Here, 10 films with (11-20) faces are candidates. One of them should have a surface energy of 0.333 J/m², within 0.070 J/m². The candidates are calculated one by one with PBE, using Quantum ESPRESSO.

Earlier work provides mean nearest-neighbour distance for each candidate, as listed in the following table.

```
candidate,crystal structure,film,mean nearest-neighbour distance (Å)
YScAlN3(11-20),P3m1,8.0 Å,2.065
In2Bi(11-20),P6_3/mmc,11.0 Å,3.245
GeSn3C2(11-20),P3m1,3.8 Å,2.190
Cs2PtI3Cl3(11-20),R3m,16.1 Å,2.764
In2AsP(11-20),R3m,8.6 Å,2.583
GaSe(11-20),NiAs type,13.4 Å,2.697
SrCaBr4(11-20),R-3m,5.2 Å,2.926
Y4CdAs4S(11-20),R3m,4.5 Å,2.731
CuPt(11-20),R-3m,6.8 Å,2.594
ZrHf3(11-20),P-6m2,6.4 Å,3.025
```

Earlier results for films with (11-20) faces show that those with a larger mean nearest-neighbour distance mostly have a lower surface energy. This is used to guide the choice. The first choice is Y4CdAs4S(11-20), with a result of 0.167 J/m². This is too low. So a crystal with a smaller mean nearest-neighbour distance is taken next: GaSe(11-20), with 2.697 Å. It gives 0.268 J/m². This is the crystal that was looked for, and the search ends.